## Which of the crystals of space group Cm has the wanted Debye temperature

Task: among 10 crystals of space group Cm, find one with a Debye temperature of 317.2 K, within 10.0 K. Each candidate is calculated in turn with PET-OMat-S in UPET. Each candidate's mean atomic mass is known in advance. It is given below.

```
candidate      mean atomic mass (u)
Si2Ge3Sn                       65.5
Mg5HgTe5S                      82.7
Al5InP6                        36.3
NiIr2RuSi8                     64.1
Ta3Si5Ge                       84.0
Zn7Hg2Te6S3                    95.6
Mg3CdTe4                       87.0
Al4AsP3                        34.5
Zn4TeSe2S                      72.4
Al3Ga2In3P3N5                  45.5
```

Earlier results for crystals of space group Cm show that a higher mean atomic mass mostly goes with a lower Debye temperature. We use this to choose. The calculation for Mg3CdTe4 comes first. It gives a Debye temperature of 176.6 K. The value is too low. A lower mean atomic mass should help, so we try NiIr2RuSi8 (64.1 u). It gives 318.9 K. So this is the crystal we wanted. It meets 317.2 K.